Crystals that contain rhodium: locating a target mean nearest-neighbour distance

Among 12 crystals that contain rhodium, which has a mean nearest-neighbour distance of 2.70 Å, within 0.02 Å? We calculate the mean nearest-neighbour distance for one candidate after another with LDA in GPAW 26.7.0. The candidates and their known mean atomic masses:

| candidate | structure | mean atomic mass (u) |
|---|---|---|
| TaRh3 | Cu3Au type | 122.4 |
| Mg2AuRh | P4/mmm | 87.1 |
| CoRh | Fd-3m | 80.9 |
| YRh3B | Pm-3m | 81.7 |
| Al3NiRhIr | P4mm | 72.5 |
| NbAlRh2 | P4/mmm | 81.4 |
| MnRh | CsCl type | 78.9 |
| Al8Cu3Rh | C2 | 42.5 |
| Fe3RhN | Pm-3m | 56.9 |
| ScRh3B | Pm-3m | 72.9 |
| Cu3Rh | Cmmm | 73.4 |
| RhB | NiAs type | 56.9 |

Among crystals that contain rhodium, a higher mean atomic mass mostly goes with a larger mean nearest-neighbour distance, according to earlier results. The search uses this rule.

1. For Al8Cu3Rh, the first candidate, the calculation gives 2.47 Å.
2. The result falls short of the target. We therefore choose Fe3RhN, whose mean atomic mass is higher (56.9 u), and obtain 2.01 Å.
3. The result for Fe3RhN moved away from the target, against the rule of thumb. The mean atomic mass is therefore not the only factor. The search continues. To raise the value, TaRh3 was calculated next, its mean atomic mass being 122.4 u and thus higher. The result was 2.70 Å.

The result meets the target of 2.70 Å, so this is the crystal that was looked for.